# Screening crystals that contain oxygen for a target volume per atom

Aim: find among 10 crystals that contain oxygen one whose volume per atom is 19.162 Å³, within 0.200 Å³. Candidates are run one by one with PBE in Quantum ESPRESSO. The mean atomic mass of every candidate is already known and is listed below.

```
candidate  structure  mean atomic mass (u)
La2YScO6        P3m1                  50.8
NbRu3O8         Cmmm                  43.7
LiCoO2          R-3m                  24.5
LiHf2AlO6       Pmm2                  48.7
Ba2LaIrO6      Fm-3m                  70.2
HfWO4          I-4m2                  71.1
VBi2SbO8         I-4                  59.9
Ba2MgWO6       Fm-3m                  57.9
FeO         P4_2/mmc                  35.9
Tl2CO           P3m1                 109.2
```

Previous results suggest that, for crystals that contain oxygen, the volume per atom is mostly larger where the mean atomic mass is higher. Candidates are picked with this in mind. The calculation for NbRu3O8, the first candidate, gives 10.976 Å³. Too low. Moving to a higher mean atomic mass, we try Tl2CO (109.2 u), which gives 19.218 Å³. This crystal meets the target of 19.162 Å³, so no further candidates need checking.